Sought: one of 10 crystals that contain sodium with an effective electron mass of 0.738 mₑ, within 0.020 mₑ. Candidates are calculated one at a time with PW91 in GPAW 26.7.0. The crystal structures had been relaxed with PBEsol before these calculations. Earlier calculations provide the band gap listed below for each candidate.

| candidate | structure | band gap (eV) |
|---|---|---|
| NaLi2F3 | P2_1/m | 7.59 |
| NaMgHBr2 | P2/m | 3.71 |
| Na2Mg2CS | P4mm | 0.70 |
| NaMgHI2 | P2/m | 2.37 |
| NaLiGa2Te4 | P-42c | 0.93 |
| NaMgHCl2 | P2/m | 4.26 |
| NaHO | P2_1/m | 3.20 |
| Na2Li2ScNbN4 | Pm | 0.96 |
| Na2CO3 | C2/m | 4.16 |
| NaLiTaNbO6 | R3 | 3.20 |

Among crystals that contain sodium, those with a larger band gap have mostly had a larger effective electron mass in earlier results, and the search uses this.

Starting with Na2Mg2CS gives an effective electron mass of 0.181 mₑ.

The result lies below the target, so NaMgHCl2 is tried next, as its band gap is larger (4.26 eV). It gives 0.454 mₑ.

The value lies below the target, so NaLi2F3 is chosen for its larger band gap, 7.59 eV. It yields 0.744 mₑ.

This meets the target within the tolerance, so the search ends here with this crystal.